We look for the biaxial strain in the (010) plane that gives WMo3S8 (Pmm2) a band gap of 0.81 eV, within 0.01 eV. Each run is a PBE+D3(BJ) calculation in GPAW. Runs were possible at a fixed set of settings only. These were -2, -1, 0, +1 and +2 %.

At +1 %, the calculation gives 0.73 eV. The result is below the target. We need a second point to learn the direction. At 0 %, we get 0.76 eV. Draw a straight line through the last two points. It reaches the target near −1.7 %. At −2 %, the nearest option, the result is 0.81 eV. The target is reached, and the search ends after three runs.

Here are all the runs from this search, in the order they were carried out.

| strain (%) | band gap (eV) |
|---|---|
| 1 | 0.73 |
| 0 | 0.76 |
| −2 | 0.81 |